The question is which pressure brings the lattice parameter a of Al6CoCu4Ru (P2/m) to 4.848 Å, within 0.004 Å. Each run uses PBEsol in VASP. The search is limited to runs at 0, 1.5, 3, 4.5 and 6 GPa.

Run one: 0 GPa, with 4.897 Å. It is known that pressure usually shortens the lattice parameters. With the current value too high, the next setting is 3 GPa, giving 4.859 Å. A straight line through the last two runs reaches the target at about 3.9 GPa. The nearest available setting, 4.5 GPa, gives 4.841 Å. No setting meets the target of 4.848 Å. It lies between the results of the neighbouring settings 3 GPa and 4.5 GPa, but neither is within tolerance. The closest is 4.5 GPa, at 4.841 Å. A straight line between the two results reaches the target at about 3.9 GPa.